Problem: at which share of Pb replaced by Ge does the mean nearest-neighbour distance of ZnPbO2 (single layer) reach 2.027 Å, within 0.005 Å? Calculations with MACE-MPA-0 in MACE 0.3.16 answer this. Admissible settings: 0, 25, 50, 75 and 100 %. No intermediate values can be computed.

The first run, at 25 %, gives 2.077 Å. Too high. To find the direction, a second run follows at 0 %, with the result 2.126 Å. The linear estimate from the last two runs is about 51 %. The next run is at the nearest setting, 50 %, and gives 2.070 Å. Fitting a straight line to the last two runs gives roughly 88 %. The closest setting is 100 %, where the value is 2.024 Å. The result lies within the tolerance, and the search stops here, after four runs.